Objective: find the strain along [100] under uniaxial stress at which the volume per atom of ZnSb (Pbca) reaches 24.58 Å³, within 0.02 Å³. Method: r2SCAN calculations in the unnamed code. Only the settings -2, -1, 0, +1 and +2 % can be run.

The first run, at 0 %, gives 24.45 Å³.

Status: too low. Because stretching a crystal usually gives it more volume, the search moves to +1 %, which yields 24.58 Å³.

This is within tolerance of the target, and the search ends.